The task: find the biaxial strain in the (100) plane at which NbMo (Cmmm) has a Fermi velocity of 6.643 ×10⁵ m/s, give or take 0.050 ×10⁵ m/s. Calculations with PBE, run in ABINIT 10.8.3, will answer it. Keep in mind that runs can only be done at the following settings: -1.5, 0, +1.5 and +3 %.

To begin, a run at 0 % yields 7.403 ×10⁵ m/s. This value is above the target, and one point alone does not show the direction to move. A second run at +1.5 % gives 7.046 ×10⁵ m/s. Next, we draw a straight line through the last two points. It meets the target near +3.2 %, so we run at +3 %, the closest setting, and get 6.613 ×10⁵ m/s. This result is close enough to the target of 6.643 ×10⁵ m/s, and the search stops here after three runs.